## Search among films with (010) faces for a wanted minimum direct gap

The search covers 12 films with (010) faces. Sought: a minimum direct gap of 1.20 eV within 0.07 eV, calculated with LDA in CP2K, one candidate per run.

Mean nearest-neighbour distance of each candidate, from earlier calculations:

```json
[
  {"candidate": "GaIn2P3(010)", "crystal structure": "Imm2", "film": "6.1 Å", "mean nearest-neighbour distance (Å)": 2.43},
  {"candidate": "AlGa2N3(010)", "crystal structure": "Immm", "film": "8.3 Å", "mean nearest-neighbour distance (Å)": 2.04},
  {"candidate": "K3S2Cl3O7(010)", "crystal structure": "–", "film": "8 Å, S at the surface", "mean nearest-neighbour distance (Å)": 1.79},
  {"candidate": "AlIn2P3(010)", "crystal structure": "Cc", "film": "7.0 Å", "mean nearest-neighbour distance (Å)": 2.38},
  {"candidate": "CdSiN2(010)", "crystal structure": "Pna2_1", "film": "16.7 Å", "mean nearest-neighbour distance (Å)": 1.84},
  {"candidate": "SnSiO4(010)", "crystal structure": "Cmmm", "film": "6.4 Å", "mean nearest-neighbour distance (Å)": 1.83},
  {"candidate": "AlGa2As3(010)", "crystal structure": "Imm2", "film": "18.1 Å", "mean nearest-neighbour distance (Å)": 2.42},
  {"candidate": "YSc2N3(010)", "crystal structure": "Immm", "film": "4.6 Å", "mean nearest-neighbour distance (Å)": 2.13},
  {"candidate": "AlIn2SbP2(010)", "crystal structure": "Imm2", "film": "10.7 Å", "mean nearest-neighbour distance (Å)": 2.50},
  {"candidate": "Mg3Zn2O5(010)", "crystal structure": "Immm", "film": "6.4 Å", "mean nearest-neighbour distance (Å)": 2.09},
  {"candidate": "Al2GaAs2P(010)", "crystal structure": "Imm2", "film": "5.9 Å", "mean nearest-neighbour distance (Å)": 2.38},
  {"candidate": "TiSnO4(010)", "crystal structure": "Cmmm", "film": "13.3 Å", "mean nearest-neighbour distance (Å)": 1.94}
]
```

For films with (010) faces, mean nearest-neighbour distance and minimum direct gap have mostly moved in opposite directions in earlier results: a larger mean nearest-neighbour distance, a smaller minimum direct gap. Candidates are picked accordingly.

First run on AlIn2P3(010): 1.49 eV.

The result is too high. The next candidate is AlIn2SbP2(010), with a larger mean nearest-neighbour distance of 2.50 Å. It gives 0.60 eV.

A straight line through the last two results puts the target at a mean nearest-neighbour distance of about 2.42 Å. Nearest among those left: AlGa2As3(010) (2.42 Å), giving 1.22 eV.

The target was 1.20 eV, and this crystal meets it. Search stopped after three runs.